### The lattice parameter a of LiTlIBr (R3m) as a function of share of Tl replaced by K

The question here concerns LiTlIBr (R3m): for what share of Tl replaced by K is its lattice parameter a equal to 4.328 Å, within 0.004 Å? I address it with PET-MAD-S 1.6, as implemented in UPET 0.3.1. Calculations are available only at the following settings: 0, 33.3, 66.7 and 100 %.

The run at 0 %, with which I began, gives 4.308 Å.

I began at one end of the range of settings, and the result there was too low. All remaining candidates lie on the opposite side, so the second run uses 33.3 %. It gives 4.326 Å. The result falls within the tolerance, and two runs were enough to reach it.